This section follows a search for the thickness of a film with (110) faces that brings the minimum direct gap of CdS (zinc blende) to 2.1 eV, with a tolerance of 0.1 eV, based on PBEsol runs in PySCF. The crystal structures used here had been relaxed beforehand with PBE. Runs are available at 4.2, 6.3, 8.4 and 10.5 Å and at no other settings, which means the setting in question can only be one of these.

Starting at 10.5 Å, the calculation gives 1.5 eV.
With the first run placed at an extreme setting and its result too low, the remaining choices all lay on one side of it. The search therefore continued with 6.3 Å, and the result there was 1.7 eV.
The result moved toward the target without reaching it, so the search goes on to 4.2 Å, where the value is 2.1 eV.
This satisfies the tolerance, and the search is complete.